For 8 crystals of space group Imm2 that contain phosphorus, the density is not yet known. The crystal that reaches 5.33 g/cm³, within 0.09 g/cm³, is located by calculating the candidates successively with r2SCAN+D3(BJ) in GPAW.

The mean atomic mass is already known for each candidate and is listed below:

```
candidate  mean atomic mass (u)
In3AsP2                    80.2
Al3AsP2                    36.3
In3As2P                    87.5
Al3As2P                    43.6
AlB3P4                     22.9
Ga3AsP2                    57.7
Ga3As2P                    65.0
Ga2BAs2P                   55.2
```

The choice follows a trend seen in earlier results for crystals of space group Imm2 that contain phosphorus, in which a higher mean atomic mass mostly goes with a higher density.

Al3AsP2 is calculated first and gives 2.86 g/cm³. This is too low, so a crystal with a higher mean atomic mass is taken next: In3AsP2, whose mean atomic mass is 80.2 u. It gives 5.08 g/cm³. On a linear estimate from the two most recent results, the target corresponds to a mean atomic mass near 85.1 u. The closest remaining candidate is In3As2P, at 87.5 u. Its result is 5.38 g/cm³. The search thus ends with this crystal, whose value matches the target of 5.33 g/cm³ within the tolerance.